At which biaxial strain in the (110) plane does the density of InSnO4 (I-4m2) reach 5.61 g/cm³, within 0.01 g/cm³? We answer this with PET-OMat-S calculations in UPET 0.3.1. You can only run the calculation at the following settings: -3.6, -2.4, -1.2 and 0 %.

At -2.4 %, the first calculation gives 5.55 g/cm³. The current value is too low. We know that stretching a crystal usually lowers its density. That points to -3.6 % as the next setting, and it gives 5.61 g/cm³. That is close enough to the target of 5.61 g/cm³, and we stop after two runs.